Finding the thickness of a film with (10-11) faces that gives MgSiO3 (R-3) a desired electron affinity

At which thickness of a film with (10-11) faces does the electron affinity of MgSiO3 (R-3) come to 2.37 eV, within 0.01 eV? We settle this by calculations with LDA in VASP. Calculations are available only at the following settings: 3.9, 7.8, 11.7 and 15.6 Å.

Starting at 7.8 Å, the result is 2.48 eV. This is too high, and from one run alone we cannot tell which way to go. A second run at 3.9 Å gives 2.67 eV.

Going in the opposite direction, to 11.7 Å, gives 2.41 eV, since the last step had led away from the target. That moved in the right direction without reaching the target. A run further on, at 15.6 Å, gives 2.37 eV. With that, the target is met within the tolerance, and the search ends.